**Finding the biaxial strain in the (11-20) plane that gives Si3Ge5Sn2 (R3m) a chosen mean nearest-neighbour distance**

At what biaxial strain in the (11-20) plane is the mean nearest-neighbour distance of Si3Ge5Sn2 (R3m) equal to 2.4725 Å, within 0.0020 Å? GFN1-xTB calculations in tblite 0.8.0 give the answer. Calculations can be done at -2.25, -1.5, -0.75 and 0 % and at no other setting.

A run at 0 % yields 2.4951 Å. So far the result is too high. Because stretching a crystal usually moves its atoms apart, the search moves to -0.75 %, which gives 2.4853 Å. A straight line through the last two runs reaches the target at about -1.73 %. The nearest available setting is -1.5 %, which gives 2.4762 Å. Right direction, too short a step. The next run goes on to -2.25 % and gives 2.4681 Å. The search ends without a match. The target of 2.4725 Å falls between the results for -2.25 % and -1.5 %, which are adjacent settings, and both miss the tolerance. -1.5 % comes closest at 2.4762 Å. Linear interpolation puts the target near -1.84 %.

The runs, in the order in which they were carried out, are as follows.

\begin{tabular}{lr}
\hline
strain (\%) & mean nearest-neighbour distance (Å) \\
\hline
0 & 2.4951 \\
-0.75 & 2.4853 \\
-1.5 & 2.4762 \\
-2.25 & 2.4681 \\
\hline
\end{tabular}